Determining the biaxial strain in the (10-10) plane needed for a given band gap of ZnCdTeSe (P3m1)

Our question concerns ZnCdTeSe (P3m1): for which biaxial strain in the (10-10) plane is its band gap equal to 0.388 eV, within a tolerance of 0.010 eV? We answer it by calculation, using Quantum ESPRESSO with PBEsol+D3(BJ). It should be mentioned that the crystal structures were taken from an earlier relaxation with PBE. In the present case, a calculation can be run at -1.5, 0, +1.5 and +3 % only.

Our starting point is 0 %, which gives 0.531 eV. Because the value is too high and one run gives no sense of direction, we make a second run, at -1.5 %. This gives 0.539 eV.

The change went the wrong way. A run on the other side, at +1.5 %, yields 0.390 eV. The value agrees with the target of 0.388 eV within the tolerance, which concludes the search after three runs.